### Which of the crystals of two elements reaches the wanted minimum direct gap?

Our aim is a crystal with a minimum direct gap of 2.93 eV, within 0.40 eV, among 8 crystals of two elements. We calculate candidates one after the other with evGW0@PBEsol in VASP. Before these calculations, r2SCAN+rVV10 relaxes all crystal structures.

Below, we list the mean atomic mass of each candidate, available before the search.

```
candidate	structure	mean atomic mass (u)
Se2C	Pa-3	57
CO2	Cmce	15
GeH4	P2_12_12_1	15
CO2	Pbcn	15
MoS2	P6_3/mmc	53
MoTe2	P6_3/mmc	117
CO2	Pa-3	15
MoSe2	P6_3/mmc	85
```

Among crystals of two elements, a higher mean atomic mass mostly goes with a smaller minimum direct gap, according to earlier results. The search uses this to pick candidates. The first candidate is CO2 (Pbcn), and its minimum direct gap comes out at 10.87 eV. To bring the value down, we take MoSe2, a crystal with a higher mean atomic mass of 85 u. The result is 1.92 eV. The result is too low, so we move to a crystal with a lower mean atomic mass: Se2C, with 57 u. It gives 4.61 eV. With three runs complete, we find no crystal that meets the goal of 2.93 eV. The data and the guiding rule call for a mean atomic mass from 57 u to 85 u, and no untried candidate lies in that window. The closest we get is 1.92 eV, for MoSe2.